We seek, among 12 crystals of space group R3m, a crystal whose maximum zone-centre phonon frequency without LO shift is 761 cm⁻¹ to within 10 cm⁻¹. Each candidate is calculated in turn using PBE in GPAW 26.7.0.

For all candidates, the mean atomic mass is available beforehand:

```
candidate  mean atomic mass (u)
ScAlSb2                      79
CdHgTeS                     118
LiGaSe2                      59
Ga2SbAs                      84
Mg2PCl                       29
In2TeC                       92
GeSe                         76
GeS                          52
LiBSe2                       44
GeSnSe2                      87
GeTe                        100
Hg2TeSe                     152
```

The choice is guided by a trend seen in earlier results for crystals of space group R3m: a higher mean atomic mass mostly comes with a lower maximum zone-centre phonon frequency without LO shift.

1. We begin with LiGaSe2 and obtain 404 cm⁻¹.
2. The result falls short of the target. We therefore choose LiBSe2, whose mean atomic mass is lower (44 u), and obtain 765 cm⁻¹.

The result meets the target of 761 cm⁻¹, so this is the crystal that was looked for.